We seek a crystal among 11 crystals of space group C2/m that contain tellurium with a volume per atom of 19.527 Å³, within 0.500 Å³. The volume per atom is computed for one candidate at a time. The calculations use PBEsol in Quantum ESPRESSO. We already know the mean atomic mass of every candidate. The table lists these values.

```
candidate	mean atomic mass (u)
Pb3Te2Se	159.3
Zr4TeSeN4	62.7
Te	127.6
CdPb3Te4	155.6
NiPt2Te3	138.6
W5Te8	149.2
Pb2TeSe	155.2
Ge3Te2Se	92.0
IrTe2	149.1
Sn3Te2Se	115.1
Ni3Te4	98.1
```

We limit the rule to crystals of space group C2/m that contain tellurium. For these, earlier results show that a higher mean atomic mass mostly means a larger volume per atom. The next candidate is chosen accordingly.

First candidate: CdPb3Te4, with a volume per atom of 31.671 Å³.

Too high. The next candidate needs a lower mean atomic mass. We take Ni3Te4, at 98.1 u. The result is 19.811 Å³.

The result meets 19.527 Å³. So this crystal is the answer.